Screening boron-doped crystals by maximum gap near the Fermi level

Calculations with r2SCAN in VASP are used to find which of 14 boron-doped crystals reaches a maximum gap near the Fermi level of 1.644 eV, within 0.100 eV. We go through the candidates one by one. The distance to the site's neighbours of each candidate has been calculated before. These results are collected below.

```
candidate     crystal structure                                                               defect  mean distance to neighbours (Å)
Si5Ge6Sn                     Pm                                            B-doped, cell of 24 atoms                            2.164
Si4Ge5Sn                     Cm                                            B-doped, cell of 30 atoms                            2.143
Si2SnN4                  P2_1/m                                            B-doped, cell of 28 atoms                            1.629
TiSi4C5                      Cm                                            B-doped, cell of 30 atoms                            1.752
GeSiC2                    P-4m2                                            B-doped, cell of 32 atoms                            1.966
Si3SnC4                   P-43m                                            B-doped, cell of 32 atoms                            2.037
MnGeO3                      R-3                                            B-doped, cell of 40 atoms                            2.132
BeTeO4                      I-4                                            B-doped, cell of 30 atoms                            1.477
Al4C3                      R-3m  B-doped, −1.5% biaxial strain in the (0001) plane, cell of 28 atoms                            1.993
Si3Ge                     P-6m2                                            B-doped, cell of 32 atoms                            2.108
Si3GeO8                      C2                                            B-doped, cell of 24 atoms                            1.453
HfSi4C5                     I-4                                            B-doped, cell of 40 atoms                            2.018
Zn3CdHg2S6                 P3m1                                            B-doped, cell of 36 atoms                            2.007
Mg4Si2GeSnN8                 P1                                            B-doped, cell of 32 atoms                            1.619
```

For boron-doped crystals, earlier results suggest a pattern. Where the distance to the site's neighbours is larger, the maximum gap near the Fermi level is mostly smaller. We let this guide the search.

The first candidate is B-doped GeSiC2, which gives 1.400 eV. Too low. To bring the value up, we move to a smaller distance to the site's neighbours. The next candidate is B-doped TiSi4C5 with 1.752 Å, and it gives 1.594 eV. That is close enough to 1.644 eV, and the search ends with this crystal.